I looked for the pressure at which the change in volume per atom of Ir (hcp) reaches -4.6 %, within 0.2 %, by calculating it with r2SCAN in VASP 6.6.1. Only 5, 10, 15 and 20 GPa can be used as settings.

A first run at 15 GPa results in -3.6 %. This is above the target, and a single run does not show which way to go, so I made a second run at 5 GPa. It gives -1.3 %. Drawing a straight line through the two most recent results puts the target at roughly 19.3 GPa. The nearest setting I can use is 20 GPa. It gives -4.6 %. The value is within the tolerance, so the search was complete after three runs.